What biaxial strain in the (001) plane brings Mg4Te3S (Cm) to the wanted density

At which biaxial strain in the (001) plane does the density of Mg4Te3S (Cm) reach 3.525 g/cm³, within 0.005 g/cm³? Calculations with HSE06 in the unnamed code answer this. We are restricted to runs at -1.5, -0.75, 0, +0.75 and +1.5 %.

A first run is made at 0 %, and it gives 3.472 g/cm³. The value so far is too low. Since stretching a crystal usually lowers its density, the next setting to try is -0.75 %, which gives 3.497 g/cm³. From a straight line through the two latest points, the target should be near -1.59 %. At -1.5 %, the nearest possible setting, we get 3.523 g/cm³. That result is close enough to 3.525 g/cm³, and the search stops after three runs.